## Candidates from crystals of space group R-3m that contain sulfur with a prescribed volume per atom

This section describes a search among 10 crystals of space group R-3m that contain sulfur for a volume per atom of 25.654 Å³ (tolerance 0.300 Å³). Candidates were calculated sequentially with PBEsol in CP2K 2026.2.

The mean atomic mass of each candidate is already known and is listed below.

\begin{tabular}{lr}
\hline
candidate & mean atomic mass (u) \\
\hline
CaGeS2 & 44.2 \\
Mn2SeS & 55.2 \\
KYS2 & 48.0 \\
CaSnS2 & 55.7 \\
YAgS2 & 65.2 \\
In2TeS & 97.3 \\
CaPbS2 & 77.8 \\
NaTiS2 & 33.7 \\
LaCuS2 & 66.6 \\
Ge2SeS & 64.1 \\
\hline
\end{tabular}

The choice of the next candidate draws on earlier results for crystals of space group R-3m that contain sulfur, in which a higher mean atomic mass was mostly accompanied by a larger volume per atom. We began with Mn2SeS, obtaining a volume per atom of 17.600 Å³. As the result falls short of the target, we turned to In2TeS, whose mean atomic mass is higher (97.3 u). The calculated value is 25.701 Å³. This crystal is therefore the one sought, and the search ends here.